The task was to set the strain along [111] under uniaxial stress so that BaZrO3 (cubic perovskite) had a density of 6.27 g/cm³, within 0.01 g/cm³. Calculations with rigid-ion Morse in LAMMPS answered it. The available settings were -2.4, -1.2, 0, +1.2 and +2.4 %. No others could be used.

The first run was at 0 %. It gave 6.21 g/cm³.
Stretching a crystal usually lowers its density. The value so far was too low, so this fixed the side to search. We ran -2.4 % and obtained 6.27 g/cm³.
That fell within the tolerance. No further run was needed.